Finding the biaxial strain in the (10-10) plane that gives BN (wurtzite) a set density

At which biaxial strain in the (10-10) plane does the density of BN (wurtzite) come to 3.50 g/cm³? We accept results within 0.01 g/cm³. The calculations use PET-OMat-S in UPET 0.3.1. Only the following settings are possible for the runs: -0.8, 0, +0.8 and +1.6 %.

At 0 %, the first run gives 3.46 g/cm³.

It is known that stretching a crystal usually lowers its density. The current value is too low, so the next setting was -0.8 %. This run gave 3.51 g/cm³. That is close enough to the target of 3.50 g/cm³. The search stops here.